## NaYAsBr (P4/mmm): biaxial strain in the (001) plane needed for a given mean nearest-neighbour distance

At which biaxial strain in the (001) plane does the mean nearest-neighbour distance of NaYAsBr (P4/mmm) reach 2.80 Å, within 0.01 Å? optB88-vdW calculations in SIESTA answer this. The answer is limited to the computed settings, which are -3, -2, -1 and 0 %.

The first run, at 0 %, gives 2.89 Å.

The last result is too high. As stretching a crystal usually moves its atoms apart, the next candidate is -2 %, whose run gives 2.83 Å.

A linear estimate through the last two points gives about -3.0 %, so the next run is at -3 %. It yields 2.80 Å.

The result meets the target of 2.80 Å within the tolerance. The search is complete.

In the following table, the runs are listed in the order in which they were carried out.

| strain (%) | mean nearest-neighbour distance (Å) |
|---|---|
| 0 | 2.89 |
| -2 | 2.83 |
| -3 | 2.80 |